At which share of S replaced by Se does the band gap of ZnS (zinc blende) reach 2.744 eV, within 0.040 eV? Calculations with rSCAN in GPAW 26.7.0 answer this. The choice of setting is restricted to 0, 25, 50, 75 and 100 %.

Starting at 50 % gives 2.182 eV. The result falls short of the target, and one run cannot show the way, so a run at 100 % follows. It yields 1.882 eV. The change went the wrong way. At 25 %, on the other side, the result is 2.419 eV. Right direction, too short a step. The next run, further on at 0 %, gives 2.728 eV. The target of 2.744 eV is met at 0 % with 2.728 eV, after four runs.